Search for Ga6As5P (Cm): at what share of Ga replaced by In is the volume per atom equal to 22.26 Å³, within 0.30 Å³? Each run is a PBEsol calculation in VASP 6.6.1. Runs are available only at 0, 16.7, 50, 83.3 and 100 %.

Run 1 at 100 % gives 27.77 Å³.

First run: extreme setting, value too high. Remaining settings lie on one side. Run at 83.3 % gives 26.76 Å³.

A straight line through the two latest runs meets the target at about 9 %. At 16.7 %, the nearest setting, the run gives 23.06 Å³.

A linear estimate from the last two runs puts the target at about 2 %. The next run is at 0 %, the nearest setting. Result: 22.21 Å³.

That is close enough to 22.26 Å³. Search done after four runs.